# Finding the biaxial strain in the (0001) plane at which ZnO (wurtzite) reaches a target volume per atom

The question is at which biaxial strain in the (0001) plane the volume per atom of ZnO (wurtzite) reaches 11.98 Å³, within 0.02 Å³. This can be answered with calculations using PBEsol in Quantum ESPRESSO. The set of settings is fixed at 0, +0.75, +1.5 and +2.25 %, and runs outside that set are not possible.

At +1.5 % the result is 11.95 Å³. Here it helps to recall that stretching a crystal usually gives it more volume. The value is currently too low, so the next run uses +2.25 % and gives 12.03 Å³. The search ends without a match. Settings +1.5 % and +2.25 % are neighbours, and their results bracket 11.98 Å³, yet both fall outside the tolerance. Of the two, +1.5 % comes closest at 11.95 Å³. Interpolating linearly between them puts the target at roughly +1.78 %.